At which biaxial strain in the (001) plane does the volume per atom of Fe6CoPt (P4/mmm) reach 12.031 Å³, to within 0.010 Å³? Calculations with PBEsol in VASP are used to find out. Calculations can be run only at the following settings: 0, +1, +2 and +3 %.

The search starts at +1 %. The result there is 11.855 Å³. As things stand the result is too low. We know that stretching a crystal usually gives it more volume, and this points towards +2 %. That setting gives 11.938 Å³. A linear estimate from the last two runs puts the target at roughly +3.1 %. We therefore run at +3 %, the closest available setting, and obtain 12.036 Å³. The result falls within the tolerance, so no further runs are needed. In all, three runs were made.

All of the runs set out above are collected in the following table, in the order in which they were made.

| strain (%) | volume per atom (Å³) |
|---|---|
| 1 | 11.855 |
| 2 | 11.938 |
| 3 | 12.036 |